Searching among films that contain cerium for a given density of states near the Fermi level

Which of 11 films that contain cerium has a density of states near the Fermi level of 3.452 states/eV per atom, within 0.080 states/eV per atom? To answer this, we calculate the density of states near the Fermi level of one candidate after another with PBEsol in VASP 6.6.1. We begin from the values of mean nearest-neighbour distance found in earlier calculations, which are given for each candidate in the table.

```
candidate        crystal structure                    film  mean nearest-neighbour distance (Å)
CeNi2Ge2(100)               I4/mmm                   8.2 Å                                2.434
CePt2Si2(100)               P4/nmm                   4.2 Å                                2.499
CeTiS2(11-20)                 R-3m                   7.5 Å                                2.466
LaCeMg2(110)               Heusler                   5.4 Å                                3.168
Ce2TeN(001)                      –  12 Å, N at the surface                                2.518
CeHfN2(110)                 P4/mmm                   4.8 Å                                2.230
CeZnSbO(100)                P4/nmm                   8.2 Å                                2.417
Ce2AsP(11-20)                 R-3m                   4.1 Å                                2.726
Ce2ZnCu3(010)                   Cm                   4.4 Å                                2.472
Ce2AlFe2Si(100)                  –  8 Å, Al at the surface                                2.426
CeNi2B2C(100)               I4/mmm                   3.6 Å                                1.807
```

Earlier results for films that contain cerium show that those with a larger mean nearest-neighbour distance mostly have a higher density of states near the Fermi level as well. This guides the choice of the next candidate.

For CeHfN2(110), the first candidate, the density of states near the Fermi level is found to be 1.186 states/eV per atom. Too low a value calls for a larger mean nearest-neighbour distance. The next candidate is Ce2AsP(11-20), at 2.726 Å, and it yields 3.466 states/eV per atom. The value is within the tolerance of the target, and this crystal is the one sought.